### Searching crystals of space group P4/mbm that contain tin for a wanted formation energy

Out of 8 crystals of space group P4/mbm that contain tin, which one has a formation energy of -0.648 eV/atom (within 0.020 eV/atom)? To find out, we calculated the formation energy for the candidates one after the other, using PBE+U in VASP.

For each candidate, the volume per atom is known from previous calculations:

```
candidate	volume per atom (Å³)
GdNi9Sn2	13.7
Gd2Pd2Sn	22.9
EuNi9Sn2	13.9
Eu2Pd2Sn	25.1
Eu2Ni2Sn	22.5
Gd2Si2Sn	22.8
Gd2Au2Sn	24.6
Eu2Pt2Sn	24.9
```

Previous results for crystals of space group P4/mbm that contain tin suggest that the volume per atom and the formation energy tend to move in opposite directions: a larger volume per atom mostly means a lower formation energy. We let this guide our choice.

First we calculated Gd2Pd2Sn: -0.871 eV/atom. This is lower than we want, so we went to Eu2Ni2Sn, whose volume per atom of 22.5 Å³ is smaller. We get -0.246 eV/atom. This is too high, so next we tried a crystal with a larger volume per atom: Gd2Si2Sn, whose volume per atom is 22.8 Å³. It gives -0.644 eV/atom. The result for Gd2Si2Sn, -0.644 eV/atom, is within the tolerance, so Gd2Si2Sn is our answer. The search took three runs.